The aim was to find the pressure that brings the maximum zone-centre phonon frequency without LO shift of ThRh2 (P6_3/mmc) to 162 cm⁻¹, within 1 cm⁻¹. I calculated it with PBEsol in the unnamed code. The answer has to come from runs at 0, 1.5, 3, 4.5 and 6 GPa, as I cannot run at any other setting.

I started at 0 GPa, which gives 155 cm⁻¹. My first run used a setting at one end of the range, and its value came out too low. That leaves only the settings on one side, so I ran 3 GPa next. It gives 162 cm⁻¹. I accepted this value, since it lies within the tolerance, and made no further runs.